# Matching a target minimum direct gap within crystals that contain oxygen

Task: among 14 crystals that contain oxygen, find one with a minimum direct gap of 2.120 eV, within 0.100 eV. Method: PBEsol. Program: Quantum ESPRESSO. One candidate per run. For each candidate, earlier calculations provide the formation energy. These values are listed below.

| candidate | structure | formation energy (eV/atom) |
|---|---|---|
| HfO2 | P4_2/mnm | -3.5926 |
| Mg2GeO4 | spinel | -2.4174 |
| Y2TiGeO6 | R32 | -2.6889 |
| YAl2InO6 | Cm | -2.8117 |
| ZrHfTi2O8 | Amm2 | -3.2541 |
| BaTiO3 | cubic perovskite | -3.2213 |
| NbSn2SbO6 | Amm2 | -1.6878 |
| BaTi2PbO6 | P4mm | -2.7994 |
| GeSnO4 | P2_1/m | -1.6398 |
| Sr3ZrTiO7 | I4mm | -3.2117 |
| Y3TaO7 | C222_1 | -3.5130 |
| Ba2NbAlO6 | P4/mmm | -3.0021 |
| KSrSiO3F | P-6m2 | -2.6875 |
| La2MgSiO6 | R-3 | -3.2683 |

Earlier data on crystals that contain oxygen: formation energy and minimum direct gap mostly move in opposite directions. So a higher formation energy points to a smaller minimum direct gap. This guides the selection.

Run 1 is for Ba2NbAlO6. It gives 0.785 eV.

The result is too low. Next is a crystal with a lower formation energy: HfO2, with -3.5926 eV/atom. It gives 3.924 eV.

A straight line through the last two results puts the target at a formation energy of about -3.2532 eV/atom. Closest among those left is ZrHfTi2O8 (-3.2541 eV/atom), which gives 2.438 eV.

A straight line through the last two results puts the target at a formation energy of about -3.1817 eV/atom. Of the candidates left, Sr3ZrTiO7 comes nearest with -3.2117 eV/atom, and it gives 2.135 eV.

This crystal is the one sought. The search ends.